A chosen minimum direct gap sought among crystals that contain magnesium

A crystal with a minimum direct gap of 4.5 eV, within 0.1 eV, was sought among 11 crystals that contain magnesium. The minimum direct gap was calculated for one candidate after another with PBE+D4 in VASP. The crystal structures had been relaxed with PBEsol before these calculations were made.

The following table lists the mean atomic mass of each candidate, as already known:

| candidate | structure | mean atomic mass (u) |
|---|---|---|
| MgCdTe2 | R3m | 98 |
| MgZnCd2O4 | Pm | 47 |
| MgZnO2 | P4/mmm | 30 |
| MgCd3S4 | Cmmm | 61 |
| MgZn3S4 | Pm | 44 |
| MgCdSeS | R3m | 62 |
| Mg3ZnO4 | P3m1 | 25 |
| MgAl4HgO8 | F-43m | 33 |
| MgSe | wurtzite | 52 |
| MgZnAl4O8 | F-43m | 23 |
| MgCd4Te2Se3 | R3m | 97 |

The candidates were chosen with the help of earlier results for crystals that contain magnesium, in which a higher mean atomic mass mostly goes together with a smaller minimum direct gap.

1. For MgZnCd2O4, the first candidate, the minimum direct gap came out as 0.6 eV.
2. To bring the result up, MgZnAl4O8 was taken next, as its mean atomic mass of 23 u is lower. It gave 4.5 eV.

With this value the target of 4.5 eV is reached within the tolerance, and this crystal was taken as the answer after two runs.